The question is which biaxial strain in the (001) plane brings the in-plane stress of Ti3MoSi2C6 (C2) to -1.7 GPa, within 0.3 GPa. Calculations with SevenNet-0 in SevenNet answer it. Runs are possible only at -2, -1, +1 and +2 %.

First setting: +1 %. Result: 1.6 GPa. So far the result is too high. Since more stretching needs more tensile stress, the next setting is -2 %. It gave -3.3 GPa.

A straight line through the last two results points to roughly -1.0 %. The next run uses -1 %, the nearest setting. It yields -1.7 GPa. This run, at -1 %, hits the target with -1.7 GPa.